# SiGe3O8 (Immm): adjusting biaxial strain in the (001) plane to reach a given band gap

Using GPAW at the PBEsol level, we searched for the biaxial strain in the (001) plane giving SiGe3O8 (Immm) a band gap of 2.9 eV, within 0.1 eV. Only -3, -1.5, 0 and +1.5 % can be used as settings for the runs.

The run at 0 % comes out at 2.1 eV. That is too low, and one run does not show which way to go, so we tried -3 % next, which gives 2.9 eV. Close enough to 2.9 eV, so the search is complete.